**Setting the Fermi velocity of CuO (rock salt) by adjusting the pressure**

The task is to find the pressure that brings the Fermi velocity of CuO (rock salt) to 4.924 ×10⁵ m/s within 0.010 ×10⁵ m/s. I use r2SCAN in VASP for each run. I can only carry out calculations at 0, 4, 8, 12 and 16 GPa and at no other setting.

My first calculation is at 16 GPa, and the result is 4.977 ×10⁵ m/s. Starting from the extreme setting gave a value that is too high, so I move inward to 8 GPa. The result is 4.859 ×10⁵ m/s.

A straight line through the last two runs reaches the target at about 12.4 GPa. The nearest available setting is 12 GPa, which gives 4.920 ×10⁵ m/s. The result lies within the tolerance, and I end the search.